## A wanted in-plane stress for ScInN2 (R-3m), reached by changing the biaxial strain in the (0001) plane

Search over biaxial strain in the (0001) plane for ScInN2 (R-3m). Target in-plane stress: -4.87 GPa within 1.00 GPa. Each run is a PBE calculation in Quantum ESPRESSO 7.5. The choice is limited to -2.4, -1.2, +1.2 and +2.4 %. Runs at other settings are not possible.

At -2.4 %, the first calculation gives -10.98 GPa.

More stretching needs more tensile stress. The value so far is too low. So +1.2 % is tried next. It gives 4.75 GPa.

The last two points on a straight line give about -1.0 % for the target. The run goes to -1.2 %, the nearest option, and gives -5.24 GPa.

This lies within the tolerance. The search ends.